Which pressure gives Au4SnSb (R3) a lattice parameter a of 5.508 Å, within 0.007 Å? This is determined with PET-MAD-S 1.6 in UPET 0.3.1. Calculations can be run at 0, 2, 4, 6 and 8 GPa only.

Starting at 2 GPa gives 5.577 Å.
So far the result is too high, and because pressure usually shortens the lattice parameters, the search moves to 6 GPa: 5.505 Å.
Result at 6 GPa: 5.505 Å. This meets the target of 5.508 Å.
Exactly 5.508 Å lies at about 5.83 GPa, by interpolation between runs.